Goal: a mean nearest-neighbour distance of 1.8801 Å, within 0.0200 Å, among 13 crystals that contain nitrogen. Candidates are calculated singly with rev-vdW-DF2 in Quantum ESPRESSO 7.5.

Known values of the mean atomic mass for the candidates are listed here.

| candidate | mean atomic mass (u) |
|---|---|
| BSbN2 (Cmm2) | 40 |
| B2AsN (Pmm2) | 28 |
| B6AsN5 (P-6m2) | 17 |
| Ga3B3AsN5 (P3m1) | 32 |
| B6AsN5 (P-62m) | 17 |
| AlB7N8 (Amm2) | 13 |
| PdH12N6O4 (C2/m) | 12 |
| AlB3PN3 (P-6m2) | 17 |
| AlIn2B3N6 (P3m1) | 31 |
| Al3B3Sb2N4 (P3m1) | 34 |
| Ga2InN3 (P6_3/mcm) | 49 |
| MgNiN2Cl2 (Amm2) | 30 |
| InAlN2 (Pmma) | 42 |

For crystals that contain nitrogen, earlier results link mean atomic mass and mean nearest-neighbour distance: where the mean atomic mass is higher, the mean nearest-neighbour distance is mostly larger. This trend guides the choice.

We start with AlIn2B3N6 and obtain 1.8449 Å. The result is too low. With a higher mean atomic mass of 32 u, Ga3B3AsN5 is next and gives 1.7288 Å. The step to Ga3B3AsN5 went the wrong way, contrary to the rule of thumb. The mean atomic mass is only part of the picture. With the result below the target, BSbN2 is chosen for its higher mean atomic mass of 40 u. It gives 1.6224 Å. For BSbN2, the result lies further from the target than before. This shows that the mean atomic mass does not determine everything. Since the result is too low, the next candidate has a higher mean atomic mass. I chose Ga2InN3 (49 u), which gives 1.8871 Å. Its value matches the target of 1.8801 Å within the tolerance, so this is the crystal we were looking for.